Target: a mean nearest-neighbour distance of 1.9037 Å for NbAlO4 (P2_1/c), within 0.0020 Å. The pressure is varied. Runs use PW91 in VASP. Runs are available only at 0, 3, 6 and 9 GPa.

The first run is at 6 GPa. It gives 1.9127 Å. The value so far is too high. Since pressure usually brings the atoms closer together, the next setting is 9 GPa. It gives 1.9034 Å. This meets the target of 1.9037 Å. No further runs. By interpolation between runs, the setting for exactly 1.9037 Å is about 8.90 GPa.